Searching crystals that contain chlorine for a chosen effective hole mass

The goal is an effective hole mass of 1.18 mₑ, with a tolerance of 0.02 mₑ, among 9 crystals that contain chlorine. We work through them one by one with optB88-vdW calculations in SIESTA 5.4.2.

The table below lists the band gap for every candidate, taken from earlier calculations.

| candidate | structure | band gap (eV) |
|---|---|---|
| LiCl | rock salt | 6.4 |
| SrCl2 | fluorite | 5.3 |
| KCl | rock salt | 5.3 |
| Ag3AuCl4 | P-43m | 0.9 |
| BaCl2 | fluorite | 5.6 |
| CaCl2 | fluorite | 5.1 |
| KPbCl3 | cubic perovskite | 2.2 |
| Ca2ZnCl6 | C2/m | 4.4 |
| Na4Br3Cl | Pm-3m | 4.5 |

Earlier results for crystals that contain chlorine show that those with a larger band gap mostly have a larger effective hole mass. That gives us a way to choose the next candidate.

1. First we calculate KPbCl3. The result is 0.21 mₑ.
2. Too low. We go to a larger band gap and take LiCl, whose band gap is 6.4 eV. That gives 1.35 mₑ.
3. If we draw a straight line through the last two points, the target sits at a band gap near 5.8 eV. The closest remaining candidate is BaCl2, at 5.6 eV, which gives 1.19 mₑ.

This result falls within the tolerance, which makes this crystal the one being looked for.